For NbV2WSi8 (Pmmm), I searched for the pressure that gives a density of 6.209 g/cm³, within 0.010 g/cm³. The runs used PET-OMat-S in UPET 0.3.1. The settings available to me are 0, 2, 4 and 8 GPa, and nothing in between.

The first run, at 0 GPa, gives 6.146 g/cm³.

The current value is too low. The relevant fact here is that pressure raises the density. Following it, the next setting is 2 GPa. That run gives 6.216 g/cm³. This is close enough to 6.209 g/cm³. The search ends after two runs.